This search goes through 11 crystals that contain tellurium, calculating the mean nearest-neighbour distance of each in turn with r2SCAN+D3(BJ) in VASP, until one reaches 2.4780 Å within 0.0100 Å.

For guidance, the known mean atomic mass of each candidate appears in the following table.

```
candidate     structure  mean atomic mass (u)
WTeS                R3m                   114
NbGaTe2Se2        P-6m2                    96
Ga4TeSe3           P2/m                    80
Si2Te3S              P1                    79
Al4TeSeS2          P3m1                    47
HfPt2TeSe3S2         Cm                   111
Ga8Te3Se5          P3m1                    83
TeH2O3               P1                    30
W3MoTe2Se6           Pm                   115
In2TeSe           P-3m1                   109
GaTlTeSe            R3m                   120
```

Earlier results for crystals that contain tellurium show that those with a higher mean atomic mass mostly have a larger mean nearest-neighbour distance. This guides the choice.

Starting with GaTlTeSe gives 2.6413 Å. That is too high, so a crystal with a lower mean atomic mass is next: In2TeSe, whose mean atomic mass is 109 u. It gives 2.7407 Å. Contrary to the rule of thumb, In2TeSe takes the result away from the target, showing that mean atomic mass is not the whole story. Searching continues. With the value too high, Ga8Te3Se5 is tried next for its lower mean atomic mass of 83 u. Result: 2.4822 Å. With a result matching 2.4780 Å, this crystal is the one looked for. It took three runs.